Finding the biaxial strain in the (001) plane that gives TaNbO5 (P2/m) a target in-plane stress

At which biaxial strain in the (001) plane does the in-plane stress of TaNbO5 (P2/m) reach -2.076 GPa, within 0.500 GPa? We answer this with PBEsol calculations in VASP. Our choice is restricted to -1.5, -0.75, +0.75 and +1.5 %, because these are the only settings at which a run can be done.

The starting run at +0.75 % comes out at 2.863 GPa.

At this point the value is too high. Recall that more stretching needs more tensile stress. Following this, we move to -0.75 %, which gives -1.854 GPa.

So the answer is -0.75 %, giving -1.854 GPa. It took two runs to get there.